# How the biaxial strain in its plane is chosen to give Sn2TeSe (single layer) a wanted band gap

At which biaxial strain in its plane does the band gap of Sn2TeSe (single layer) come to 1.424 eV, within 0.020 eV? This is found out here by a series of calculations with G0W0@r2SCAN, carried out in VASP. For the relaxation of the crystal structures, which was done before these calculations, HSE06 had been used. The choice of settings is limited, since a run can be set up only at -1, 0, +1 and +2 %.

At 0 %, the first run gives 1.666 eV. Here the result lies too high. To find out which way to go, a second run is needed, and it is made at +1 %. A value of 1.800 eV is obtained.

From the last two runs, a straight line gives about −1.8 % for the target. The closest available setting, −1 %, is chosen, and 1.433 eV is found. The result is close enough to the target, 1.424 eV, and no further runs are needed. In total, three runs were made.